### Among films with (110) faces that contain antimony, a crystal with the wanted surface energy

Which of 9 films with (110) faces that contain antimony has a surface energy of 0.44 J/m², within 0.03 J/m²? The surface energy is calculated with PET-OMAD-S in UPET 0.3.1, one candidate at a time.

The table below collects the mean nearest-neighbour distance of the candidates, as found in earlier calculations.

| candidate | crystal structure | film | mean nearest-neighbour distance (Å) |
|---|---|---|---|
| Ba2AgSb(110) | Heusler | 8.7 Å | 3.47 |
| Na3Sb(110) | Fm-3m | 10.7 Å | 3.11 |
| MgPtSb(110) | half-Heusler | 9.0 Å | 2.63 |
| InSb(110) | zinc blende | 9.4 Å | 2.82 |
| ScPdSb(110) | half-Heusler | 4.4 Å | 2.58 |
| TaMo2SbN2(110) | P4mm | 6.5 Å | 2.05 |
| ZnSnSb2(110) | I-42d | 8.9 Å | 2.67 |
| GaSb(110) | zinc blende | 8.6 Å | 2.64 |
| AlSb(110) | zinc blende | 17.6 Å | 2.65 |

Since earlier results for films with (110) faces that contain antimony show that those with a larger mean nearest-neighbour distance mostly have a lower surface energy, the mean nearest-neighbour distance of each candidate offered a guide to where its surface energy would lie.

1. TaMo2SbN2(110) is calculated first. Its surface energy is 1.19 J/m².
2. This is too high, so a crystal with a larger mean nearest-neighbour distance is next: InSb(110), whose mean nearest-neighbour distance is 2.82 Å. It gives 0.42 J/m².

With this, the search has found the crystal it was looking for after two runs.